For ScTaPb2O6 (Amm2), the strain normal to the plane should come to 0.65 %, within 0.20 %. Calculations with r2SCAN in the unnamed plane-wave code determine the biaxial strain in the (001) plane needed. Calculations are available only at the following settings: -2, -1, +1 and +2 %.

We start at −2 % and obtain 1.64 %. The value so far is too high. Since a crystal that is stretched in a plane usually gets thinner across it, the next run moves to +1 %, which gives −0.73 %. The linear estimate from the last two runs is about −0.7 %. We take −1 %, the nearest setting available, and obtain 0.79 %. Here the result meets the tolerance, and the search ends.